Calculations with PET-OMAD-S in UPET are used to find a biaxial strain in the (10-10) plane for InBAsP (P3m1). At that setting, the strain normal to the plane should equal −0.559 % within 0.100 %. The choice of setting is limited. A run can be made at -1.6, -0.8, +0.8 and +1.6 % only.

The first run, at +1.6 %, gives −1.108 %. The current value is too low. We recall that a crystal that is stretched in a plane usually gets thinner across it. This points to −0.8 % as the next setting, and the calculation gives 0.540 %. A straight line through the two latest results suggests about +0.80 %. Since +0.8 % is the nearest setting, we run there. It gives −0.589 %. This lies within the tolerance of the target, so the search ends.